## Adjusting the biaxial strain in the (0001) plane to reach a target band gap in CrAgS2 (R3m)

At which biaxial strain in the (0001) plane does the band gap of CrAgS2 (R3m) reach 0.171 eV, within 0.020 eV? To answer this I ran calculations with PBEsol in VASP 6.6.1. Runs are possible only at the following settings: -4.5, -3, -1.5 and 0 %.

A first run at 0 % gave a value of 0.492 eV. With the extreme setting of the first run giving too high a result, every remaining candidate lay on a single side of it. Of these, -1.5 % was tried next, and the calculation returned 0.348 eV. A linear estimate based on the last two runs gives about -3.3 %, so I took the nearest available setting, -3 %. It gave 0.168 eV. With this result the target is met within the tolerance, after three runs.